Which of 9 indium vacancies has a defect formation energy of 2.603 eV, within 0.060 eV? We calculate the defect formation energy candidate by candidate with MACE-MPA-0+D3(BJ) in MACE.

Earlier calculations give the maximum shift of a host atom for every candidate, as the following table shows.

<table>
<tr><th>candidate</th><th>crystal structure</th><th>defect</th><th>max. shift of a host atom (Å)</th></tr>
<tr><td>Y2GaInN4</td><td>R-3m</td><td>In vacancy, cell of 31 atoms</td><td>0.1</td></tr>
<tr><td>GaIn3Te2Se2</td><td>P3m1</td><td>In vacancy (site 3 of 3), cell of 31 atoms</td><td>1.3</td></tr>
<tr><td>GaIn3Se3S</td><td>P3m1</td><td>In vacancy (next to 1 In and 3 Se), cell of 31 atoms</td><td>1.2</td></tr>
<tr><td>Al2In2BAs5</td><td>Cm</td><td>In vacancy (site 2 of 2), cell of 29 atoms</td><td>0.5</td></tr>
<tr><td>GaIn3Te4</td><td>P3m1</td><td>In vacancy (site 1 of 3), cell of 31 atoms</td><td>1.2</td></tr>
<tr><td>AlIn6As5P2</td><td>Cm</td><td>In vacancy (site 6 of 6), cell of 27 atoms</td><td>0.4</td></tr>
<tr><td>Ga2InP3</td><td>P6_3mc</td><td>In vacancy, cell of 35 atoms</td><td>0.4</td></tr>
<tr><td>GaInCu2O4</td><td>P-3m1</td><td>In vacancy, cell of 31 atoms</td><td>0.1</td></tr>
<tr><td>Sc3AlIn2N6</td><td>P4mm</td><td>In vacancy (site 2 of 2), cell of 47 atoms</td><td>0.2</td></tr>
</table>

Among indium vacancies, a larger maximum shift of a host atom has mostly gone together with a lower defect formation energy in earlier results, and the search makes use of this. We start with the In vacancy in GaIn3Se3S. The calculation gives 2.405 eV. Since the result is too low, we go to a smaller maximum shift of a host atom: the In vacancy in Al2In2BAs5, at 0.5 Å, gives 1.762 eV. With the In vacancy in Al2In2BAs5 we move away from the target despite its maximum shift of a host atom. We keep searching. To raise the result, we pick the In vacancy in Y2GaInN4, whose maximum shift of a host atom is smaller at 0.1 Å. The calculation gives 2.570 eV. The value meets the target of 2.603 eV within the tolerance, so this crystal is the one we want.